We search 11 crystals of space group Pm-3n for one with a longitudinal speed of sound of 5.04 km/s, within 0.07 km/s, and calculate each candidate in turn with PBEsol in the unnamed code. We start from the mean atomic mass, already known for all candidates:

| candidate | mean atomic mass (u) |
|---|---|
| Nb3Ir | 117.7 |
| Nb3Si | 76.7 |
| Mn3As | 59.9 |
| Mn3Ge | 59.4 |
| AgMo3 | 98.9 |
| Ta3Pt | 184.5 |
| TiMo3 | 83.9 |
| Nb3Bi | 121.9 |
| Fe3As | 60.6 |
| Ta3Pd | 162.3 |
| Zr3Al | 75.2 |

Earlier results for crystals of space group Pm-3n suggest a rule of thumb. If the mean atomic mass is higher, the longitudinal speed of sound is mostly lower, and this steers the search. We start with Mn3As, which gives 5.59 km/s. The result is too high. Next comes AgMo3, whose mean atomic mass is higher at 98.9 u, and it yields 5.63 km/s. The result for AgMo3 moves away from the target, against the rule of thumb, so the mean atomic mass does not decide everything. Since the value is too high, we try Nb3Bi, which has a higher mean atomic mass (121.9 u). It gives 5.00 km/s. This crystal meets the target of 5.04 km/s, so the search ends after three runs.